We look for the pressure at which LiH2N (I-4) has a lattice parameter a of 4.787 Å, within 0.010 Å, and run PBEsol calculations in VASP to find it. The workflow accepts only 0, 2, 4 and 6 GPa as settings, so the answer has to come from this list.

Our first run uses 0 GPa and returns 4.895 Å. With the value too high, we turn to 4 GPa, because pressure usually shortens the lattice parameters. This run gives 4.693 Å. The linear estimate from the last two runs points to about 2.1 GPa, so we run the nearest setting, 2 GPa, and get 4.783 Å. That is within the tolerance, so no further runs are needed.